**Locating a crystal with a chosen formation energy among crystals that contain silver**

Our target is a formation energy of −1.553 eV/atom, within 0.060 eV/atom, among 11 crystals that contain silver. Candidates are calculated one at a time with PBEsol in VASP.

For guidance we list the known mean atomic mass of each candidate:

```
candidate     structure  mean atomic mass (u)
In2CuAg3Au2        Pmm2                126.34
Al2Ag2Se3S           C2                 67.33
Cs2AgAuCl6       I4/mmm                 78.34
SrAgO2           P4/mmm                 56.87
Ag3PS4           Pmn2_1                 60.35
Fe3Ag4Pd3Pt2       P2/m                109.04
LiAgS              Pnma                 48.96
Zr3Zn2Ag3          Pmm2                 91.01
Ag5AuSn2           Amm2                121.72
Mg2CdAg         Heusler                 67.22
Li2VAgO4          P-6m2                 29.59
```

Earlier work on crystals that contain silver shows that their mean atomic mass and formation energy mostly rise together: a higher mean atomic mass tends to mean a higher formation energy. This informs our choice.

The search starts with Al2Ag2Se3S, which gives −0.618 eV/atom. Since the value is too high, the next candidate should have a lower mean atomic mass. We chose LiAgS, with 48.96 u, and found −0.620 eV/atom. Being above the target, this calls for a candidate with a lower mean atomic mass. Li2VAgO4, at 29.59 u, gives −1.566 eV/atom. The result falls within the tolerance, so this is the crystal the search was after.